Here the question is which of 11 crystals of space group P-31m reaches a longitudinal speed of sound of 9.0 km/s, within 0.2 km/s. The candidates are calculated with MACE-MPA-0 in MACE 0.3.16, one at a time. We start from the mean atomic mass, which is known for all candidates. It is listed here:

```
candidate	mean atomic mass (u)
ScGa2In3Cu6O12	45.92
LiGaPb2O6	58.71
Sc2GaIn3Cu6O12	44.89
TiCr2Mo3N6	43.65
LiAlPb2O6	54.43
Ti2CrMo3N6	43.30
Zr10SiSb6As	96.99
SnSb2O6	50.91
Fe7Ni2	56.48
Mn2N	41.29
LiInPb2O6	63.22
```

The choice is guided by earlier results for crystals of space group P-31m. In these, a higher mean atomic mass mostly comes with a lower longitudinal speed of sound. For the first candidate, LiAlPb2O6, the longitudinal speed of sound is 5.3 km/s. Below the target: a lower mean atomic mass is needed, and Ti2CrMo3N6, at 43.30 u, gives 9.0 km/s. That is close enough to 9.0 km/s, and the search ends with this crystal.